Pressure needed for a chosen lattice parameter b in SiGeO4 (Cmmm)

This search finds the pressure for which the lattice parameter b of SiGeO4 (Cmmm) equals 6.1195 Å within 0.0030 Å. Calculations: PBEsol, Quantum ESPRESSO 7.5. The search is limited to 0, 1.5, 3 and 6 GPa. Runs at other settings are not possible.

We start at 0 GPa. The result is 6.1337 Å.

So far the result is too high. We know that pressure usually shortens the lattice parameters. This points to 1.5 GPa, which gives 6.1185 Å. This is within the tolerance, so the search ends.